### Locating the pressure at which Nb3Sn (Cu3Au type) reaches a target volume per atom

This section determines the pressure that gives Nb3Sn (Cu3Au type) a volume per atom of 18.38 Å³, within 0.03 Å³, from r2SCAN calculations in VASP. The available settings are limited to 0, 1.5, 3 and 6 GPa.

Our starting point is 0 GPa, with a result of 18.68 Å³. We know that pressure lowers the volume per atom. As the present value is too high, the search continues with 3 GPa and obtains 18.36 Å³.

The search therefore ends after two runs, since the result falls within the tolerance. By interpolation, the value would equal 18.38 Å³ at approximately 2.81 GPa.